**Tuning the surface energy of ScAlGaN3 (P3m1) through the thickness of a film with (11-20) faces**

At which thickness of a film with (11-20) faces does the surface energy of ScAlGaN3 (P3m1) reach 1.892 J/m², within 0.005 J/m²? We answer this with MACE-MPA-0+D3(BJ) calculations in MACE. We can run calculations at 4.8, 6.4, 8.1 and 9.7 Å, and at no other settings.

A first calculation at 6.4 Å yields 1.823 J/m². The result lies below the target. To learn which way to go, we add a run at 4.8 Å, which gives 1.893 J/m². This is close enough to the target of 1.892 J/m², within the tolerance, and the search ends after two runs.